The aim is to find, among 14 crystals that contain silicon, one with a density of 7.32 g/cm³, within 0.30 g/cm³. Candidates are calculated one after the other with r2SCAN in VASP 6.6.1.

Candidates, with their mean atomic mass as already known:

```
candidate           mean atomic mass (u)
HfSiSn2O8 (R3m)                       48
Si5Sn3Pb6 (R3m)                      124
SiGe7 (Cm)                            67
TiSiGe (F222)                         50
HfRhSi (P-62m)                       103
Si7SnC8 (Cm)                          26
PdIr3SiGe (Pmma)                     131
Si5Sn (Imm2)                          43
Cu2SiS3 (Cc)                          42
Zr2SiGeO8 (C2/m)                      34
Na2MgSiO4 (Pc)                        20
HfSi2Ge4SnO16 (Cm)                    37
HfMoSi4 (Cmme)                        64
CoPtSiGe (Pm)                         89
```

Previous results on crystals that contain silicon indicate that the density is mostly higher when the mean atomic mass is higher. This trend directs the search.

First, PdIr3SiGe is calculated. Result: 15.15 g/cm³.

The value is too high. The candidate TiSiGe has a lower mean atomic mass, 50 u, and its result is 5.52 g/cm³.

A straight line through the two latest results gives a mean atomic mass of about 65 u. HfMoSi4 comes nearest with 64 u, and its result is 7.28 g/cm³.

With this result inside the tolerance, the crystal is identified and the search is complete after three runs.